Pressure and the mean nearest-neighbour distance of Cu2O (Pn-3m)

At which pressure does the mean nearest-neighbour distance of Cu2O (Pn-3m) come to 1.827 Å, within 0.003 Å? The question is addressed by calculations with r2SCAN, carried out in VASP 6.6.1. Calculations are available only at 0, 4, 8, 12 and 16 GPa, so the question can be answered only for these settings.

The search begins at 0 GPa, where the result is 1.843 Å. Given that pressure usually brings the atoms closer together, and that the present value is too high, the setting 4 GPa follows. Its result is 1.826 Å. Since the target of 1.827 Å is met within the tolerance, the search stops here. Between the runs, interpolation gives about 3.76 GPa as the setting for exactly 1.827 Å.